The thickness of a film with (100) faces is sought at which W2MoSi6 (C2/m) has a density of states near the Fermi level of 0.834 states/eV per atom, with a tolerance of 0.030 states/eV per atom. Calculations with PBEsol in VASP decide the question. Calculations are available only at the following settings: 3.9, 7.8, 11.7 and 15.6 Å.

The first run, at 7.8 Å, gives 0.531 states/eV per atom. The value falls short of the target, and the direction of the dependence is not yet known. A second run at 3.9 Å gives 0.854 states/eV per atom. The result lies within the tolerance, so the search ends here.